Search for the pressure that gives YNbO4 (Cmmm) the wanted lattice parameter c

For YNbO4 (Cmmm), the pressure was sought at which the calculated lattice parameter c equals 3.200 Å within 0.001 Å. All runs used PBEsol in Quantum ESPRESSO. Only the settings 0, 1.5, 3 and 4.5 GPa were accessible in the calculations.

At 0 GPa, the initial value is 3.215 Å. It is known that pressure usually shortens the lattice parameters. With the current value too high, 3 GPa is chosen next and yields 3.204 Å. From a straight line through the two most recent results, the target should be met at roughly 4.1 GPa. At 4.5 GPa, the nearest available setting, the result is 3.199 Å. This lies within the tolerance, so the search ends here.